Screening crystals of space group I-42m for a chosen effective electron mass

The target is an effective electron mass of 0.14 mₑ, within 0.02 mₑ, among 11 crystals of space group I-42m. Each candidate is calculated separately with PBEsol in VASP. Earlier calculations supply the following values of minimum direct gap:

```
candidate   minimum direct gap (eV)
SrCaSn2O6                      2.04
CaLi2GeO4                      4.36
KYSn2O6                        1.68
LiAg2PS4                       1.78
BeAl2SiAs4                     1.05
MgZn2CdS4                      2.00
NaLaGe2O6                      1.39
Li2CdSnS4                      1.86
AlCd2AgSe4                     0.71
AlCd2AgTe4                     0.86
K2CaSiO4                       3.82
```

Among crystals of space group I-42m, a larger minimum direct gap mostly goes with a larger effective electron mass, according to earlier results. The search uses this.

1. First comes AlCd2AgTe4, which gives 0.08 mₑ.
2. The value is too low, so NaLaGe2O6 is tried next for its larger minimum direct gap of 1.39 eV. It gives 0.35 mₑ.
3. The last two results, joined by a straight line, suggest a minimum direct gap of about 0.98 eV. Among the rest, BeAl2SiAs4 (1.05 eV) is nearest. It gives 0.35 mₑ.

The results so far and the rule that guided the search place the wanted minimum direct gap between 0.86 eV and 1.05 eV, but no untried candidate falls in that range. The closest result, after three runs, was that of AlCd2AgTe4, at 0.08 mₑ.